Task: among 11 crystals of four elements, find one whose effective hole mass is 1.32 mₑ, within 0.09 mₑ. Candidates are computed one after another. We use r2SCAN in VASP 6.6.1. Before these calculations, the structures had been relaxed with PBEsol.

The table gives the band gap for each candidate. These values come from earlier calculations.

```
candidate    structure  band gap (eV)
ZnPbBi2O6           R3            2.0
NbVWO8              Cm            1.6
ZnAlGaO4           R3m            2.5
YSc3Ga3N7          R3m            1.1
HfTiSn2O6       P4/mmm            1.4
AlGaInP3          P3m1            1.6
ZrHf2SiO8        I-4m2            4.8
Ba2ScTaO6        Fm-3m            3.6
Cs2TiAg2Se4   P4_2/mcm            1.5
Sc5Al2InN8       I-4m2            2.9
YScNb2O8            P2            3.8
```

Earlier results for crystals of four elements show a pattern. Those with a larger band gap mostly have a larger effective hole mass. This guides the choice.

The first calculation is for YScNb2O8. It yields 2.40 mₑ. The result lies above the target. So we move to a smaller band gap. ZnAlGaO4, with 2.5 eV, gives 1.31 mₑ. This crystal fits. The search is complete after two runs.